Among 9 crystals of the Cu3Au type, we look for a maximum zone-centre phonon frequency without LO shift of 172.39 cm⁻¹, allowing 4.00 cm⁻¹. Candidates are calculated one after another with MACE-MPA-0 in MACE 0.3.16.

Earlier calculations provide the following mean nearest-neighbour distances for the candidates.

| candidate | mean nearest-neighbour distance (Å) |
|---|---|
| Fe3Pt | 2.6450 |
| InAu3 | 2.9924 |
| YZr3 | 3.2843 |
| CaIn3 | 3.3446 |
| AuSn3 | 3.2828 |
| CrRh3 | 2.6944 |
| LuGa3 | 2.9761 |
| LuAl3 | 2.9671 |
| LaGa3 | 3.1605 |

Earlier results for crystals of the Cu3Au type show that those with a larger mean nearest-neighbour distance mostly have a lower maximum zone-centre phonon frequency without LO shift, which guides our choice among them.

Starting with InAu3, we obtain a maximum zone-centre phonon frequency without LO shift of 121.00 cm⁻¹. The result is below the target. Next is CrRh3, with a smaller mean nearest-neighbour distance of 2.6944 Å, giving 203.72 cm⁻¹. The result is above the target. Next is LuAl3, with a larger mean nearest-neighbour distance of 2.9671 Å, giving 266.98 cm⁻¹. Against expectation, LuAl3 moved the result away from the target. The mean nearest-neighbour distance is clearly only part of the picture, and we continue. To bring the value down, the search moves to a larger mean nearest-neighbour distance and takes LuGa3 (2.9761 Å), which gives 172.76 cm⁻¹. This crystal is the one we were looking for, and the search ends here after four runs.